To find out at which pressure the lattice parameter a of HfTiO4 (I-4m2) equals 3.897 Å within 0.003 Å, a series of PBE runs was made in Quantum ESPRESSO. The available runs cover 0, 5, 10 and 15 GPa, and nothing in between or beyond.

The search begins at 0 GPa, with a result of 3.919 Å. The value so far is too high. Since pressure usually shortens the lattice parameters, the next setting to try is 10 GPa, which gives 3.877 Å. A linear estimate from the last two runs points to about 5.2 GPa. We use 5 GPa, the closest setting available, and get 3.896 Å. This lands within the tolerance around the target of 3.897 Å, so no further runs are needed.